Among 14 single layers, the one with a work function of 5.904 eV, within 0.050 eV, is sought. The work function is calculated for one candidate at a time with PBE in CP2K. The following table lists the mean nearest-neighbour distance of the candidates as determined in earlier calculations.

| candidate | mean nearest-neighbour distance (Å) |
|---|---|
| HfTiTe2Se2 | 2.68 |
| CoMoSe2S2 | 2.36 |
| TaNbTe2SeS | 2.59 |
| NbWSe2S2 | 2.47 |
| ZrHfTe2S2 | 2.67 |
| ZrHfTe2Se2 | 2.76 |
| NbSn2Te4SeS | 2.73 |
| MnTe | 2.60 |
| VWSe2S2 | 2.42 |
| Hf3TaSe2S6 | 2.53 |
| NbW3O8 | 2.03 |
| NiClO | 2.06 |
| CrS2 | 2.36 |
| TaWSe2S2 | 2.48 |

Among single layers, earlier results indicate that the work function is mostly smaller where the mean nearest-neighbour distance is larger. This trend was used in selecting candidates.

The first candidate is Hf3TaSe2S6, for which a work function of 5.296 eV is obtained.

As the value falls short of the target, a candidate with a smaller mean nearest-neighbour distance is chosen, namely CoMoSe2S2 (2.36 Å), which yields 4.885 eV.

The result for CoMoSe2S2 departs from the target despite the rule of thumb. Since the mean nearest-neighbour distance is evidently not all that matters, the search is continued with the remaining candidates. Since the value is too low, the search moves to a smaller mean nearest-neighbour distance. For NbW3O8, with 2.03 Å, 7.292 eV is obtained.

With the result above the target, NiClO is selected next for its larger mean nearest-neighbour distance of 2.06 Å. This yields 5.914 eV.

This crystal is thus the one sought, and no further candidates were calculated. In total, four runs were made.